Calculations with PBE+D3(BJ) (GPAW) are used to find the biaxial strain in the (110) plane that brings the minimum direct gap of MgZn2CdSe4 (P-42m) to 1.133 eV, within 0.010 eV. Input structures were relaxed with PBE in a separate step. Calculations are available only at the following settings: 0, +0.8, +1.6 and +2.4 %.

The search starts at 0 %, giving 1.214 eV. With the first result, obtained at the end of the range, exceeding the target, the remaining candidates all lie on one side. +0.8 % follows and yields 1.133 eV. As this is within tolerance of the target value, no further runs are needed.